You want to know which of 13 crystals that contain iridium comes to a maximum zone-centre phonon frequency without LO shift of 725.21 cm⁻¹, give or take 20.00 cm⁻¹. I work through them one at a time with MACE-MPA-0 in MACE 0.3.16. Each candidate's mean atomic mass, already known beforehand, is in the table below.

| candidate | structure | mean atomic mass (u) |
|---|---|---|
| Al3NiIrRu | P3m1 | 72 |
| CsIrS2 | R-3m | 97 |
| RhIr3O8 | Cmmm | 67 |
| TaIr3 | Cu3Au type | 189 |
| CoIrSiGe | Pmn2_1 | 88 |
| CuIr | Cmmm | 128 |
| CeYIr6B4 | P6/mmm | 119 |
| MgIrPb2O6 | Fm-3m | 73 |
| SrCa2IrO6 | Fm-3m | 46 |
| Ir2RuSi6 | P-3m1 | 73 |
| Al8NiAgIr2 | C222 | 64 |
| Ni3Ir | Pmm2 | 92 |
| CaIrSO2 | P4/mmm | 59 |

For crystals that contain iridium, earlier results show the maximum zone-centre phonon frequency without LO shift mostly falling as the mean atomic mass rises. I use this to pick the next candidate.

1. My first calculation is for CuIr and gives 210.51 cm⁻¹.
2. Too low, so I move to a lower mean atomic mass. SrCa2IrO6 has 46 u and comes out at 808.88 cm⁻¹.
3. Going by a straight line through the last two results, the target lies near a mean atomic mass of 57 u. The closest remaining candidate is CaIrSO2, at 59 u, which gives 716.93 cm⁻¹.

It falls within the tolerance, so this crystal is the one, found after three runs.